Goal: find, among 8 crystals that contain zirconium, a crystal whose formation energy is -1.700 eV/atom within 0.070 eV/atom. Calculations use SevenNet-0 in SevenNet, one candidate at a time. Mean nearest-neighbour distances for each candidate, from earlier calculations:

<table>
<tr><th>candidate</th><th>structure</th><th>mean nearest-neighbour distance (Å)</th></tr>
<tr><td>ZrHfMn</td><td>Imma</td><td>2.70</td></tr>
<tr><td>Zr2HfSe6</td><td>P-3m1</td><td>2.83</td></tr>
<tr><td>ZrPtSi</td><td>P4_222</td><td>2.62</td></tr>
<tr><td>Zr2GeSnO8</td><td>Pmm2</td><td>2.03</td></tr>
<tr><td>ZrVNiSi2</td><td>I-4m2</td><td>2.47</td></tr>
<tr><td>ZrHfSi2</td><td>P2_1/m</td><td>2.60</td></tr>
<tr><td>BaSrZr2O6</td><td>Cmmm</td><td>2.25</td></tr>
<tr><td>Zr2CO</td><td>P6_3/mmc</td><td>2.31</td></tr>
</table>

Among crystals that contain zirconium, a larger mean nearest-neighbour distance has mostly gone with a higher formation energy in earlier results, so the choice is made with that in mind.

The search starts with ZrHfSi2, whose formation energy comes out at -0.892 eV/atom.

With the value too high, ZrVNiSi2 comes next for its smaller mean nearest-neighbour distance of 2.47 Å, and it gives -0.669 eV/atom.

ZrVNiSi2 moves the value away from the target, contrary to the rule of thumb. The mean nearest-neighbour distance alone does not decide the outcome, so the search continues. With the value too high, Zr2CO comes next for its smaller mean nearest-neighbour distance of 2.31 Å, and it gives -1.708 eV/atom.

Close enough to -1.700 eV/atom. This crystal is the one, found after three runs.